## Matching a prescribed volume per atom within a set of crystals of space group P2_13

Which of 13 crystals of space group P2_13 has a volume per atom of 16.743 Å³, within 0.500 Å³? We calculate volume per atom for one candidate at a time, at the PBEsol level with VASP. Each candidate's mean atomic mass, available beforehand, is tabulated below.

| candidate | mean atomic mass (u) |
|---|---|
| BaPtBi | 180.46 |
| GeSeO | 55.87 |
| FeSi | 41.97 |
| PdGe | 89.53 |
| PdSbTe | 118.59 |
| AlFe | 41.41 |
| NiGe | 65.66 |
| BeAu | 102.99 |
| AlCo | 42.96 |
| MnSn | 86.82 |
| BaPtP | 121.13 |
| AlPd | 66.70 |
| PtGe | 133.86 |

Among crystals of space group P2_13, a higher mean atomic mass has mostly gone with a larger volume per atom in earlier results. The choice of candidates follows this trend.

1. For AlPd, the first candidate, the calculated volume per atom is 14.269 Å³.
2. Since the value is too low, MnSn is tried next, having a higher mean atomic mass of 86.82 u. It yields 16.409 Å³.

Matching the target of 16.743 Å³, this crystal is the one sought, found after two runs.